The task is to find, among 11 tellurium vacancies in crystals that contain sulfur, a crystal with a defect formation energy of 2.47 eV, to within 0.04 eV. Each candidate is calculated separately with rev-vdW-DF2 in VASP. The outward shift of the neighbours of each candidate has been calculated before. These results are collected below.

| candidate | crystal structure | defect | mean outward shift of neighbours (Å) |
|---|---|---|---|
| Mo2TeSe2S | P3m1 | Te vacancy, cell of 23 atoms | -0.08 |
| Ge4TeSe2S | Pm | Te vacancy, cell of 31 atoms | -0.56 |
| Mo4Te6SeS | Pm | Te vacancy (site 3 of 6), cell of 23 atoms | -0.04 |
| W2TeSeS2 | P3m1 | Te vacancy, cell of 23 atoms | -0.10 |
| Mo4Te3Se3S2 | P3m1 | Te vacancy (site 2 of 3), cell of 35 atoms | -0.06 |
| Mo4Te7S | P3m1 | Te vacancy (site 3 of 7), cell of 35 atoms | 0.14 |
| WMoTeS3 | P3m1 | Te vacancy, cell of 23 atoms | -0.07 |
| Mo4Te5S3 | Pm | Te vacancy (site 1 of 5), cell of 23 atoms | -0.05 |
| Mo2Te3S | P3m1 | Te vacancy (site 2 of 3), cell of 23 atoms | -0.09 |
| Mo2TeS3 | P3m1 | Te vacancy, cell of 23 atoms | -0.07 |
| W2TeSe2S | P3m1 | Te vacancy, cell of 23 atoms | -0.12 |

A trend from earlier results guides the choice. Among tellurium vacancies in crystals that contain sulfur, those whose outward shift of the neighbours is larger mostly have a defect formation energy that is higher. The search opens with the Te vacancy in W2TeSe2S, whose defect formation energy turns out to be 1.75 eV. The result falls short of the target. So we look for a larger outward shift of the neighbours and take the Te vacancy in Mo4Te7S, with 0.14 Å. Its result is 2.58 eV. We are above the target, so the next crystal should have a smaller outward shift of the neighbours. The Te vacancy in Mo4Te6SeS fits, with -0.04 Å, and gives 2.62 eV. The rule of thumb fails for the Te vacancy in Mo4Te6SeS. Its result lies further from the target, so the outward shift of the neighbours does not tell the whole story. We go on. We are above the target, so the next crystal should have a smaller outward shift of the neighbours. The Te vacancy in Mo2Te3S fits, with -0.09 Å, and gives 2.48 eV. This crystal meets the target of 2.47 eV. The search took four runs.